# Selecting one of the crystals that contain fluorine by its mean nearest-neighbour distance

One at a time, candidates from 13 crystals that contain fluorine are calculated with CHGNet 0.3.0 in the chgnet package, until one shows a mean nearest-neighbour distance of 2.0983 Å within 0.0200 Å. The candidates and their known mean atomic mass are as follows:

```
candidate          mean atomic mass (u)
PbF2 (Pnma)                       81.73
InF3 (R-3c)                       42.95
Hf2SeSF4 (P4/mmm)                 68.00
Cs2NiF6 (Fm-3m)                   48.72
ZnF2 (Pbcn)                       34.46
In2CdF4 (I4/mmm)                  59.72
CaPdF4 (I4/mcm)                   37.08
Cs2SnF6 (P-3m1)                   55.39
Cs2KInF6 (Fm-3m)                  53.37
CoNiF4 (Cmmm)                     32.27
MgCdF4 (P4/mmm)                   35.45
CrCuF4 (Cmmm)                     31.92
TaO2F (P4/mmm)                    57.99
```

The choice is guided by a trend seen in earlier results for crystals that contain fluorine: those with a higher mean atomic mass mostly show a larger mean nearest-neighbour distance.

1. For the first candidate, CrCuF4, the result is 2.0015 Å.
2. That is too low, so a crystal with a higher mean atomic mass comes next: InF3, whose mean atomic mass is 42.95 u. It gives 2.1080 Å.

This is the crystal the search was looking for, found after two runs.